Using SevenNet-l3i5 in SevenNet 0.13.0, we calculate the transverse speed of sound of 11 crystals of space group P2/m one after the other until one of them comes within 0.090 km/s of 2.645 km/s. For each candidate, the mean nearest-neighbour distance from earlier calculations is listed here.

```
candidate	mean nearest-neighbour distance (Å)
YScIn2N4	2.3384
TaNbMo2	2.7710
Fe2CoNi	2.5064
YSc4GaN6	2.2380
NbMo3	2.7130
Zr6HfTiN8	2.2580
Y3Sc2AlN6	2.2777
Al4Co3Ni2Ru3	2.4868
Co3Cu5	2.4824
Hf2TiTaO8	2.0303
CoNiRu2	2.5840
```

In crystals of space group P2/m, as earlier results show, the transverse speed of sound mostly decreases as the mean nearest-neighbour distance becomes larger. This served as our guide in the search.

First we calculate YScIn2N4 and obtain 3.453 km/s. To bring the value down, we take Fe2CoNi, which has a larger mean nearest-neighbour distance (2.5064 Å). This gives 2.965 km/s. A linear estimate from the last two results gives a mean nearest-neighbour distance of about 2.6166 Å. The closest remaining candidate is CoNiRu2, at 2.5840 Å. It gives 2.583 km/s. This is within the tolerance of the target value, so this crystal is the one we wanted and no further candidates need to be checked.